At which thickness of a film with (111) faces does the surface energy of W (bcc) reach 3.898 J/m², within 0.010 J/m²? We answer this with PBEsol calculations in VASP 6.6.1. The choice is limited to 4.6, 5.5, 6.4 and 7.3 Å, the only settings at which runs can be made.

We start at 6.4 Å and get 4.048 J/m². That is too high, and one run does not show which way to go, so we try 7.3 Å. It gives 4.072 J/m². Since the result got worse, the next run goes the other way, to 4.6 Å, which gives 3.860 J/m². Since the target falls between the runs at 4.6 Å and 6.4 Å, the next run is at 5.5 Å, in between: 3.894 J/m². That is close enough to 3.898 J/m², so we stop.

The table below lists all runs described above, in the order in which they were made.

| thickness (Å) | surface energy (J/m²) |
|---|---|
| 6.4 | 4.048 |
| 7.3 | 4.072 |
| 4.6 | 3.860 |
| 5.5 | 3.894 |